Among 11 films that contain yttrium, one with a minimum direct gap of 3.3 eV (tolerance 0.1 eV) is sought. Candidates are calculated one after the other with PBEsol in Quantum ESPRESSO 7.5.

For each candidate, the mean nearest-neighbour distance is already known from previous calculations. The values are:

| candidate | crystal structure | film | mean nearest-neighbour distance (Å) |
|---|---|---|---|
| YScInN3(100) | C2/m | 14.7 Å | 2.199 |
| Y2ScAlO6(11-20) | R-3 | 10.9 Å | 1.972 |
| YInP2(110) | – | 8 Å, Y at the surface | 2.613 |
| YN(110) | rock salt | 10.3 Å | 2.267 |
| YVO4(001) | I4_1/a | 8.3 Å | 1.808 |
| YAuPb(110) | half-Heusler | 4.8 Å | 2.813 |
| Y2Sc2InN5(110) | I4mm | 9.4 Å | 2.225 |
| LaY3O6(010) | Cm | 5.5 Å | 2.171 |
| YTeF(11-20) | R-3m | 6.1 Å | 2.551 |
| LaYO3(11-20) | P-3m1 | 7.6 Å | 2.215 |
| YAl2InN4(11-20) | R3m | 4.7 Å | 1.926 |

Since earlier results for films that contain yttrium show that a larger mean nearest-neighbour distance mostly goes with a smaller minimum direct gap, the mean nearest-neighbour distance serves as a guide in this search. Starting with YInP2(110), we obtain a minimum direct gap of 0.7 eV. The result lies below the target. We therefore move to a smaller mean nearest-neighbour distance and calculate Y2ScAlO6(11-20) (1.972 Å), which yields 3.9 eV. From a linear estimate through the last two results, the target lies near a mean nearest-neighbour distance of 2.092 Å. The closest remaining candidate is LaY3O6(010), at 2.171 Å, which gives 2.5 eV. The search was stopped after three runs. Its rule, together with the values obtained, points to a mean nearest-neighbour distance somewhere between 1.972 Å and 2.171 Å, and no untried candidate lies there. The closest result was the one for Y2ScAlO6(11-20), which gave 3.9 eV.